We search 12 single layers for a minimum direct gap of 4.676 eV, within 0.080 eV, using PBEsol calculations in the unnamed plane-wave code, one candidate after another.

From earlier calculations, the mean nearest-neighbour distance is already known for each candidate:

```
candidate      mean nearest-neighbour distance (Å)
ScBiTeSe2                                     2.82
Sc4GeSnTe4Se4                                 2.71
ScSb3Te5Se                                    2.87
BN                                            1.45
WSe2                                          2.52
Sc2P2Te2SeS3                                  2.37
Ga4TeSe2S                                     2.44
In3SbTe6                                      2.86
As2S3                                         2.26
LuTlAsCl                                      2.79
Ga2Sb4Te9                                     2.85
Sb6Te4Se4S                                    2.88
```

For single layers, the mean nearest-neighbour distance and the minimum direct gap mostly move in opposite directions in earlier results, with a larger mean nearest-neighbour distance going with a smaller minimum direct gap. The choice below follows this.

The search begins with In3SbTe6, whose minimum direct gap is 0.560 eV.

That is too low, so the next candidate should have a smaller mean nearest-neighbour distance: BN, with 1.45 Å. It gives 4.643 eV.

That is within the tolerance, so this crystal is the answer, found after two runs.